**A crystal with a chosen volume per atom among crystals of two elements**

For 11 crystals of two elements I look for a volume per atom of 9.71 Å³, allowing 0.30 Å³. The volume per atom is calculated in VASP with SOGGA, one candidate after another. The mean atomic mass of each candidate is already known and is listed below.

| candidate | mean atomic mass (u) |
|---|---|
| TaNb3 (Fm-3m) | 115 |
| Mn2Al (I4/mmm) | 46 |
| CoNi3 (Cu3Au type) | 59 |
| HfSi (Cmcm) | 103 |
| V3B2 (P4/mbm) | 35 |
| Nb3Mo (Fm-3m) | 94 |
| Nb3Ni (Pm-3n) | 84 |
| NbN (WC type) | 53 |
| BeO (P4_2/mnm) | 13 |
| PdSn (NiAs type) | 113 |
| BeSe (zinc blende) | 44 |

Among crystals of two elements, a higher mean atomic mass has mostly gone with a larger volume per atom in earlier results. I let this guide which candidate to try.

The first candidate is TaNb3, and its volume per atom comes out as 17.42 Å³. Since the result lies above the target, I choose a candidate with a lower mean atomic mass. It is NbN (53 u), and the result is 10.56 Å³. To bring the value down I take Mn2Al, whose mean atomic mass of 46 u is lower. It yields 11.16 Å³. With Mn2Al the value moved the wrong way, which shows that mean atomic mass is not the only factor. I carry on. Since the result lies above the target, I choose a candidate with a lower mean atomic mass. It is V3B2 (35 u), and the result is 9.59 Å³. This crystal fits 9.71 Å³, and it ends the search after four runs.